At what isotropic strain does the pressure of Cu3N (Pm-3m) reach −8 GPa, to within 1 GPa? Calculations with PBE in the unnamed plane-wave code answer the question. The calculations can only be run at a fixed set of settings, however: +0.76, +1.54, +2.85 and +4.94 %.

Starting at +1.54 %, we obtain −5 GPa. At this point the value is too high. It is well established that compressing the lattice raises the pressure, so +2.85 % is the sensible next step. It gives −8 GPa. Close enough to the target of −8 GPa, that result ends the search.